Among 12 crystals of space group Cm, one with a minimum direct gap of 1.45 eV, to within 0.04 eV, is sought. Each candidate is calculated in turn with r2SCAN in VASP. Geometries were taken from a prior relaxation with PBE+D3(BJ). Known values of the mean atomic mass for all candidates are given below.

| candidate | mean atomic mass (u) |
|---|---|
| Sn2SeS3 | 68.76 |
| VInN2Cl2 | 44.11 |
| AlB2PN2 | 17.93 |
| Zr2Hf2Se3S5 | 78.05 |
| In3Se2S | 89.08 |
| GaIn3Se4 | 91.26 |
| Hf5Se4S6 | 93.38 |
| Bi2Te2Se | 150.43 |
| ZrHfSe2S2 | 81.96 |
| W3MoSe3S5 | 87.06 |
| WMoO4 | 57.30 |
| ZrSnSe3S | 79.82 |

For crystals of space group Cm, earlier results link the mean atomic mass to the minimum direct gap: where the mean atomic mass is higher, the minimum direct gap is mostly smaller. The choice of candidates follows this.

1. The search starts with AlB2PN2, which gives 2.18 eV.
2. Too high, so the search moves to a higher mean atomic mass. Sn2SeS3, with 68.76 u, gives 1.47 eV.

This crystal meets the target of 1.45 eV, so the search stops here.